Finding the right pressure for a chosen band gap in CdI2 (CdI2 type)

At which pressure does the band gap of CdI2 (CdI2 type) reach 2.10 eV, to within 0.03 eV? Calculations with PBE+D3(BJ) in the unnamed plane-wave code can answer that. The calculations can only be run at a fixed set of settings: 0, 0.3, 0.7, 1.5, 3, 5, 7.5 and 10 GPa.

Starting at 0 GPa, the calculation gives 2.30 eV. With the first run at a limit of the range and its value too high, the remaining candidates all lie on one side. Trying 3 GPa next gives 2.11 eV. That meets the target within the tolerance, so no further runs are needed.